### Searching crystals that contain vanadium for a target Sommerfeld coefficient

Using PBEsol+DMFT in w2dynamics, I calculate the Sommerfeld coefficient of 16 crystals that contain vanadium one at a time until one gives 6.42 mJ/(K²·mol of atoms) within 0.20 mJ/(K²·mol of atoms). The geometries used here had been relaxed with r2SCAN in advance. The calculations assume a paramagnet at 600 K. For each candidate, the maximum instantaneous d-shell moment is available from earlier calculations:

\begin{tabular}{lr}
\hline
candidate & max. instantaneous moment of a d shell (μB) \\
\hline
V3Al (Pm-3n) & 1.9 \\
VMn3 (Cu3Au type) & 2.2 \\
VWB4 (Pmma) & 1.8 \\
VAu3O4 (I-42m) & 1.5 \\
VSe (WC type) & 2.0 \\
Zr2Ta2VN5 (P-6m2) & 1.7 \\
VGaS2 (R-3m) & 1.9 \\
V2GaC (P6\_3/mmc) & 1.8 \\
V3Mo2 (R-3m) & 1.9 \\
TaVC2 (P4/mmm) & 1.8 \\
Ta2V2Si4As3P (I4mm) & 1.8 \\
VW3 (Fm-3m) & 1.8 \\
VCo2SiGe (Cmcm) & 2.5 \\
VMo (CsCl type) & 1.8 \\
V2GaC (R-3m) & 1.8 \\
VMoC (P2/m) & 1.8 \\
\hline
\end{tabular}

I chose candidates with this in mind: among crystals that contain vanadium, earlier results show that the Sommerfeld coefficient is mostly larger where the maximum instantaneous d-shell moment is larger.

The first candidate is Ta2V2Si4As3P, with a Sommerfeld coefficient of 0.68 mJ/(K²·mol of atoms). To bring the value up, I pick VMn3, with a larger maximum instantaneous d-shell moment (2.2 μB), and get 6.39 mJ/(K²·mol of atoms). This is the crystal I was looking for.